Which of 9 crystals of space group Cm reaches an effective electron mass of 0.169 mₑ, within 0.010 mₑ? Candidates are calculated one after another with HSE06 in the unnamed code. The candidates and their band gaps, from earlier calculations:

\begin{tabular}{lr}
\hline
candidate & band gap (eV) \\
\hline
ZnHgSe2 & 0.9 \\
Gd3GaO6 & 4.2 \\
ZnAu2SnSe3S & 0.5 \\
ZnHg3Se4 & 0.3 \\
ScZnCuSe3 & 2.2 \\
Cu2HgSiTeSeS2 & 1.2 \\
Cu2HgSiSe3S & 1.1 \\
Mg2Cd2TeS3 & 1.8 \\
Mg2Cd2Te3S & 2.0 \\
\hline
\end{tabular}

For crystals of space group Cm, earlier results link a larger band gap to a larger effective electron mass in most cases. This trend guides which candidate comes next. The first candidate is ZnHgSe2, with an effective electron mass of 0.073 mₑ. Mg2Cd2TeS3 follows, chosen for its larger band gap of 1.8 eV. Result: 0.211 mₑ. Linear estimate: band gap near 1.5 eV. The nearest remaining candidate, Cu2HgSiTeSeS2 at 1.2 eV, gives 0.169 mₑ. The result lies within the tolerance, so the search stops at this crystal.